Finding a crystal with a chosen volume per atom among crystals that contain hafnium

Our task is to find, among 9 crystals that contain hafnium, a crystal with a volume per atom of 29.101 Å³, within 0.300 Å³. Each candidate gets its own PBE calculation in VASP.

We already know the mean atomic mass of every candidate, so we list it here:

| candidate | mean atomic mass (u) |
|---|---|
| ZrHfSi2 (Cmmm) | 81 |
| Sr2Hf2Pb2As (Cc) | 146 |
| Zr4HfP3C2 (R-3m) | 66 |
| Zr2Hf3N5 (R-3m) | 79 |
| ZrHfVO6 (P3m1) | 46 |
| HfTi2V2N5 (R3m) | 45 |
| HfSnO4 (P2_1/c) | 60 |
| HfVO4 (P-4m2) | 49 |
| Hf2SiC (Pmm2) | 99 |

For crystals that contain hafnium, earlier results tell us something useful: when the mean atomic mass is higher, the volume per atom is mostly larger too. So we let the mean atomic mass steer the search.

Our first calculation, for ZrHfSi2, gives a volume per atom of 17.946 Å³. That is too low, so we pick a crystal with a higher mean atomic mass: Sr2Hf2Pb2As, at 146 u, which gives 28.937 Å³. So this is the crystal we are looking for, and we stop after two runs.